The lattice parameter c of SrZrAl2O6 (P4/mmm) as a function of the pressure

We determine, through calculations with r2SCAN in VASP, the pressure at which the lattice parameter c of SrZrAl2O6 (P4/mmm) equals 7.3520 Å within 0.0040 Å. Because the runs could be performed only at 0, 2, 4, 6 and 8 GPa, the search for the wanted value is restricted to these settings.

We begin at 0 GPa, which yields 7.3773 Å. The value so far was too high. Because pressure usually shortens the lattice parameters, the next run used 4 GPa, which gave 7.3313 Å.

Drawing a straight line through the last two results places the target near 2.2 GPa. The run at 2 GPa, the nearest possible setting, gives 7.3536 Å. That is close enough to the target of 7.3520 Å, and the search is complete after three runs.

The following table summarizes each of the runs described above, listed in the order they were made.

| pressure (GPa) | c (Å) |
|---|---|
| 0 | 7.3773 |
| 4 | 7.3313 |
| 2 | 7.3536 |